Which of 8 films that contain palladium has a net spin moment per atom of 2.198 μB, within 0.030 μB? We calculate the net spin moment per atom for one candidate at a time with LDA (VWN) in FLEUR MaX-R8.1. PBEsol was used for the relaxation that preceded these calculations. The density of states near the Fermi level of every candidate is known from earlier calculations. The table lists them.

| candidate | crystal structure | film | DOS within 0.2 eV of the Fermi level (states/eV per atom) |
|---|---|---|---|
| NiPd(100) | – | 13 Å, Pd at the surface | 1.69 |
| Co3Pd2(001) | – | 8 Å, Pd at the surface | 1.22 |
| Co3CuPd(001) | – | 8 Å, Cu at the surface | 1.19 |
| Co3NiPd(001) | – | 8 Å, Ni at the surface | 1.40 |
| MnPd(110) | CsCl type | 13.0 Å | 0.54 |
| Co3AgPd(001) | – | 8 Å, Ag at the surface | 1.16 |
| Ni3AuPd2(100) | – | 13 Å, Au at the surface | 1.53 |
| FePd3(111) | Cu3Au type | 4.4 Å | 1.05 |

For films that contain palladium, earlier results show that a higher density of states near the Fermi level mostly goes with a smaller net spin moment per atom. This guides the choice.

The first calculation, for Co3AgPd(001), gives a net spin moment per atom of 1.114 μB. This lies below the target. We move to a lower density of states near the Fermi level and pick MnPd(110) (0.54 states/eV per atom). It gives 2.203 μB. That matches the target of 2.198 μB. The search ends here.